To see where the density of Ca6SiSnO2 (P4/mmm) comes to 3.10 g/cm³ within 0.01 g/cm³, I varied the biaxial strain in the (110) plane and calculated each case with r2SCAN in VASP. Runs are possible only at -2.4, -1.2, 0, +1.2 and +2.4 %.

I began with 0 %, which gave 3.21 g/cm³.

The value so far was too high. Since stretching a crystal usually lowers its density, I knew which side to go to, and the next run at +2.4 % gave 3.10 g/cm³. This meets the target of 3.10 g/cm³ within the tolerance, and I ended the search after two runs.